**A target surface energy among films with (11-20) faces**

This record follows a search through 16 films with (11-20) faces for a surface energy of 2.79 J/m², within 0.10 J/m². Each candidate is calculated in turn with PET-OMat-S, using UPET.

We already have the mean nearest-neighbour distance of every candidate from earlier calculations. These values are:

\begin{tabular}{lrrr}
\hline
candidate & crystal structure & film & mean nearest-neighbour distance (Å) \\
\hline
CrCuS2(11-20) & R3m & 3.5 Å & 2.242 \\
MgZnTe2(11-20) & P3m1 & 8.8 Å & 2.672 \\
AlCu(11-20) & WC type & 6.9 Å & 2.499 \\
BaHfAs2(11-20) & R-3m & 10.0 Å & 2.810 \\
AuPd(11-20) & WC type & 4.2 Å & 2.719 \\
Si3Ge2C(11-20) & P3m1 & 7.3 Å & 2.151 \\
AlInO3(11-20) & R3c & 7.7 Å & 1.913 \\
MoC(11-20) & WC type & 8.8 Å & 2.120 \\
Ca2Y2As2C(11-20) & P-6m2 & 4.2 Å & 2.569 \\
Zr2AlC(11-20) & P6\_3/mmc & 8.2 Å & 2.320 \\
NbWCN(11-20) & P3m1 & 4.4 Å & 2.084 \\
AlGaInP3(11-20) & P3m1 & 8.0 Å & 2.387 \\
TiV3Al2C2(11-20) & P3m1 & 4.4 Å & 2.138 \\
Al6Ni(11-20) & R-3m & 5.6 Å & 2.608 \\
NbVC2(11-20) & P-6m2 & 9.1 Å & 1.981 \\
NiPtSi(11-20) & P3m1 & 3.9 Å & 2.300 \\
\hline
\end{tabular}

Earlier results for films with (11-20) faces show that those with a larger mean nearest-neighbour distance mostly have a lower surface energy. This guides the choice of the next candidate.

For the first candidate, MgZnTe2(11-20), the surface energy comes out as 0.22 J/m². Since the value falls short of the target, NbVC2(11-20) was taken next because of its smaller mean nearest-neighbour distance of 1.981 Å. The result is 2.75 J/m². This is the crystal we were looking for, and the search ends here.